Searching crystals that contain zinc for a crystal with a chosen band gap

Calculations with WC in FLEUR, one candidate at a time, are used to find which of 15 crystals that contain zinc has a band gap of 1.46 eV, allowing 0.08 eV. Before these calculations, the crystal structures had been relaxed with a different method, r2SCAN. The mean atomic mass of all candidates is already available and is shown below.

\begin{tabular}{lrr}
\hline
candidate & structure & mean atomic mass (u) \\
\hline
Ca2ZnWO6 & I4/m & 42.5 \\
ZnNiS4 & P2\_1/c & 42.1 \\
MgZnTe2 & R3m & 86.2 \\
Zn3CdO4 & R-3m & 46.6 \\
ZnAlSbTe & R3m & 85.4 \\
ZnBiAsSe & R3m & 107.1 \\
Zn2SeS & P-4m2 & 60.4 \\
Zn3Ag5 & Amm2 & 91.9 \\
NbZn2 & cubic Laves & 74.6 \\
ZnCuAgGeS4 & I-4 & 54.7 \\
MgZnAg & Cmcm & 65.9 \\
MgZn3O4 & R-3m & 35.6 \\
ZnS & zinc blende & 48.7 \\
Mg3Zn3Al4N8 & C2 & 27.2 \\
CaZn2O3 & I-4m2 & 36.5 \\
\hline
\end{tabular}

The choice is guided by a trend seen in earlier results for crystals that contain zinc: those with a higher mean atomic mass mostly have a smaller band gap.

First in line is Zn3CdO4, with a calculated band gap of 0.28 eV.

Being too low, the result points towards a lower mean atomic mass, so Mg3Zn3Al4N8 is tried next. Its mean atomic mass is 27.2 u, and it yields 1.90 eV.

A linear estimate places the target at a mean atomic mass of around 32.5 u, so the next candidate is MgZn3O4, whose mean atomic mass is 35.6 u. It gives 1.55 eV.

On a linear estimate from the last two results, the target lies at a mean atomic mass near 37.8 u. CaZn2O3, with 36.5 u, is the closest of the remaining crystals and gives 1.40 eV.

With that, the target of 1.46 eV is met within the tolerance, and the search has found its crystal after four runs.